The question addressed here is which of 10 crystals that contain zirconium has a formation energy of −3.3143 eV/atom, within 0.1000 eV/atom. The formation energy is calculated with LDA in VASP 6.6.1, one candidate at a time. Prior to the search, the mean atomic mass of each candidate is known. These values are given below.

| candidate | mean atomic mass (u) |
|---|---|
| ZrSi (rock salt) | 59.7 |
| ZrTi3Si4 (Pm) | 43.4 |
| Sr2ZrTiO6 (I4/m) | 41.0 |
| ZrCuGe2 (P4/nmm) | 75.0 |
| ZrWSi2Ge2 (Amm2) | 79.4 |
| ZrN (zinc blende) | 52.6 |
| ZrHfS4 (P-6m2) | 66.3 |
| Zr2TaC2N (P3m1) | 66.9 |
| ZrNbO4 (Pmmn) | 41.4 |
| ZrHfV2W2 (Pmma) | 123.2 |

Earlier results for crystals that contain zirconium show that those with a higher mean atomic mass mostly have a higher formation energy. This guides the choice of candidates. The first crystal calculated is Sr2ZrTiO6, with the result −3.6475 eV/atom. The result lies below the target. Moving to a higher mean atomic mass, the next candidate is ZrTi3Si4, at 43.4 u, and it gives −0.8732 eV/atom. With the value too high, ZrNbO4 is chosen next for its lower mean atomic mass of 41.4 u. Its result is −3.3320 eV/atom. This crystal is the one looked for, and no further candidates need to be examined.